### AlCo (CsCl type): the pressure that gives the wanted melting point

For AlCo (CsCl type), the pressure giving a melting point of 2491.3 K (within 20.0 K) is determined by a series of PBEsol runs in VASP. Melting points come from a machine-learned potential, with a correction to PBEsol. No settings other than 0, 3, 6 and 12 GPa were considered in the runs.

The first calculation, at 0 GPa, results in 2207.2 K. A value that is too low was obtained in the first run, which used the extreme setting. Only one side is therefore left, and 3 GPa is run next, giving 2320.2 K. A linear estimate from the last two runs places the target at about 7.5 GPa, so the nearest available setting, 6 GPa, is used. It gives 2479.4 K. This is within the tolerance, and the search is ended.